## Matching a target minimum direct gap across crystals that contain aluminium

Among 13 crystals that contain aluminium, we look for a minimum direct gap of 2.531 eV, within 0.100 eV. One candidate at a time, G0W0@LDA calculations in ABINIT 10.8.3 give the minimum direct gap. We relax the crystal structures with PBEsol before these calculations.

The following table gives the mean atomic mass, known in advance, for each candidate.

| candidate | structure | mean atomic mass (u) |
|---|---|---|
| Al3Sb2P | P3m1 | 59.24 |
| GaAlAs2 | P3m1 | 61.64 |
| Al3InP4 | Amm2 | 39.96 |
| Al2AsP | P-4m2 | 39.96 |
| TaAlO4 | Cmmm | 45.32 |
| AlAs | wurtzite | 50.95 |
| Al3As2P | P3m1 | 43.63 |
| GaAlN2 | P3m1 | 31.18 |
| AlInAs2 | P-4m2 | 72.91 |
| YAlGaN3 | P3m1 | 37.94 |
| GaAlP2 | P3m1 | 39.66 |
| Al3SbP2 | P3m1 | 44.11 |
| Al2InSb2As | Cm | 81.20 |

For crystals that contain aluminium, earlier results link a higher mean atomic mass to a smaller minimum direct gap in most cases, and we pick candidates accordingly.

The first candidate is Al3Sb2P, and its minimum direct gap comes out as 0.512 eV. This is too low, so we move to a crystal with a lower mean atomic mass: YAlGaN3, with 37.94 u. It gives 2.824 eV. The result is too high. Next comes Al3InP4, whose mean atomic mass is higher at 39.96 u, and it yields 2.197 eV. The value falls short, and GaAlP2 (mean atomic mass 39.66 u, which is lower) comes next, giving 2.459 eV. So this crystal is the one we look for, found after four runs.